Search over share of Bi replaced by P for a target lattice parameter a of Ca4BiSbO (I4mm)

Target: a lattice parameter a of 4.523 Å for Ca4BiSbO (I4mm), within 0.007 Å. Parameter: share of Bi replaced by P. Method: PBEsol in Quantum ESPRESSO 7.5. Settings other than 0, 33.3, 66.7 and 100 % cannot be run.

Run 1 at 0 % gives 4.655 Å. The first run used a setting at one end of the range, and its result was too high. Only settings on one side of it remain, so 66.7 % is run next. It gives 4.569 Å. Direction correct, step insufficient. The next run at 100 % gives 4.521 Å. The result is within the tolerance, so no further runs are needed. Total: three runs. For exactly 4.523 Å, interpolation between the runs gives a setting of about 98.6 %.